Searching crystals that contain titanium for a target volume per atom

Calculations with VASP at the PBE+D3(BJ) level are applied to 13 crystals that contain titanium, one at a time, to find a crystal whose volume per atom is 38.67 Å³ within 0.80 Å³.

Listed below is the known mean atomic mass of each candidate crystal.

\begin{tabular}{lrr}
\hline
candidate & structure & mean atomic mass (u) \\
\hline
ZrTiBr2N2 & Pmm2 & 54.5 \\
TiMoTe2S2 & P-6m2 & 77.2 \\
ZrTiTaNbS8 & P2/m & 55.8 \\
Zr3TiSe6S2 & Pm & 71.6 \\
TiSn3Se8 & C2/m & 86.3 \\
TiPtS4 & C2/m & 61.9 \\
Hf2Ti2Br3N4Cl & Pm & 65.3 \\
TiMoTe2Se2 & P-6m2 & 92.8 \\
ZrTiAs2Br2 & P2/m & 74.8 \\
HfTiI8 & P2 & 124.2 \\
ZrTiI8 & P2 & 115.4 \\
TiZnBi2O6 & P4mm & 62.7 \\
Hf2TiSe2S4 & P-3m1 & 76.8 \\
\hline
\end{tabular}

Since earlier results for crystals that contain titanium show that those with a higher mean atomic mass mostly have a larger volume per atom, the mean atomic mass of each candidate offered a guide to where its volume per atom would lie. The search starts with Hf2TiSe2S4, for which the calculation gives 21.26 Å³. Because the last value is too low, HfTiI8 is chosen next for its higher mean atomic mass of 124.2 u, yielding 38.03 Å³. As this result meets the target within the tolerance, this crystal is the one being looked for, and the search was complete after two runs.